# Determination of the biaxial strain in the (001) plane at which Ti3IrSi4 (Pm) reaches a specified in-plane stress

At which biaxial strain in the (001) plane does the in-plane stress of Ti3IrSi4 (Pm) come to -1.2 GPa, to within 0.2 GPa? Calculations with PBEsol in VASP are used to answer this. Calculations are available only at the following settings: -1, -0.5, +0.5 and +1 %.

The search begins at +1 %, where the result is 2.4 GPa.

So far the result is too high. It is known that more stretching needs more tensile stress. The search therefore moves to -0.5 %, which yields -1.2 GPa. This value meets the target of -1.2 GPa within the tolerance, which concludes the search.